### Locating a crystal with a chosen formation energy among crystals of four elements

The question is which of 15 crystals of four elements has a formation energy of -0.8479 eV/atom, within 0.1000 eV/atom. We calculate the formation energy for one candidate at a time, with PBEsol in VASP. Earlier calculations already give the mean nearest-neighbour distance for every candidate. These values are collected in the following table.

```
candidate            mean nearest-neighbour distance (Å)
CuGeTeS (R3m)                                       2.58
Zr3TaSi3Ge (Pmm2)                                   2.67
Cd2Pb3SeS4 (R3m)                                    2.84
Hf2ZnCuSi4 (P-4m2)                                  2.56
Mn2CuAgSb2 (P-4m2)                                  2.70
MnFeCoNi (P2/m)                                     2.44
Al4CoNi2Pt (P4/mmm)                                 2.50
Ga3Sb3As4P2 (Cm)                                    2.49
Sc3BiS2O4 (Amm2)                                    2.27
Y2Sc3InN6 (P3m1)                                    2.30
K2SI3Br3 (R3m)                                      2.82
Nb2VMoS8 (Pm)                                       2.37
HfSiSn2O8 (Pm)                                      1.94
TiAlTlAs2 (P-4m2)                                   2.65
CuH2ClO (Cmcm)                                      1.43
```

Previous results for crystals of four elements suggest a rule we can use here: a larger mean nearest-neighbour distance mostly comes with a higher formation energy. We pick candidates accordingly. We start with TiAlTlAs2 and obtain a formation energy of -0.2014 eV/atom. That is too high, so a crystal with a smaller mean nearest-neighbour distance is next: Nb2VMoS8, with a mean nearest-neighbour distance of 2.37 Å. It gives -0.8404 eV/atom. That meets the target of -0.8479 eV/atom, so the search stops with this crystal.